Dependence of the lattice parameter a of SrMg (CsCl type) on the pressure

The aim here is to find the pressure that gives SrMg (CsCl type) a lattice parameter a of 4.150 Å within 0.010 Å. All calculations were done with PBE in Quantum ESPRESSO. Only 0, 1, 2 and 4 GPa can be used as settings.

The first run, at 0 GPa, gives 4.186 Å. The value so far is too high. Since pressure usually shortens the lattice parameters, I moved to 1 GPa, which gave 4.122 Å. I could not find a setting within the tolerance. The target of 4.150 Å falls between the results for the adjacent settings 0 GPa and 1 GPa. The nearest result is that of 1 GPa, 4.122 Å. Linear interpolation between the two gives an estimate of about 0.6 GPa for the target.